# Which strain along [010] under uniaxial stress gives the wanted mean nearest-neighbour distance for YSc2AlN4 (P2/m)

For YSc2AlN4 (P2/m), I need the strain along [010] under uniaxial stress that brings the mean nearest-neighbour distance to 2.155 Å, within 0.003 Å. The runs use PBEsol in VASP 6.6.1. I have no settings other than -4.5, -3, -1.5 and 0 % to work with.

I begin with 0 % and get 2.211 Å.

The value so far is too high. Since stretching a crystal usually moves its atoms apart, I moved to -3 %, which gave 2.174 Å.

The last two points, joined by a straight line, put the target near -4.5 %. Closest available: -4.5 %. It gives 2.157 Å.

This result is within the tolerance, so no further runs are needed.